### Identifying a crystal with a target band gap among crystals that contain bromine

Which of 13 crystals that contain bromine has a band gap of 3.506 eV, within 0.100 eV? We calculated the band gap with PBEsol in VASP 6.6.1, one candidate at a time.

Earlier calculations provide the formation energy for all candidates, as summarised below.

| candidate | structure | formation energy (eV/atom) |
|---|---|---|
| Cs2GeI5Br | I4mm | -1.0540 |
| Cs2ZnPbBr6 | P4/mmm | -1.3475 |
| CsRbSnI5Br | Imm2 | -1.1405 |
| Sr3CaBr2N2 | Pm | -1.4540 |
| Cd3Br4F2 | I4/mmm | -1.2301 |
| Ag4BrCl3 | P4/mmm | -0.2670 |
| K4BrCl3 | R-3m | -1.9481 |
| CsRbIBr | I4/mmm | -1.7493 |
| Ge4P2IBr | Cm | -0.0696 |
| Cu2H3BrO3 | R-3m | -0.7941 |
| Cs2SnBr3Cl3 | R-3m | -1.5013 |
| Na2Br3 | R-3c | -1.1679 |
| CuAgBrCl | P3m1 | -0.3758 |

Among crystals that contain bromine, a higher formation energy has mostly been found together with a smaller band gap in earlier results, and the selection of candidates was guided accordingly.

We began with Na2Br3, for which the band gap is 0.000 eV. To raise the result, we selected a crystal with a lower formation energy: K4BrCl3, at -1.9481 eV/atom. Its calculation yields 4.536 eV. Linear estimation from the two most recent results points to a formation energy of about -1.7709 eV/atom. Among the remaining crystals, CsRbIBr, with -1.7493 eV/atom, is closest and gave 3.496 eV. The result lies within the tolerance, and this crystal is therefore the one sought.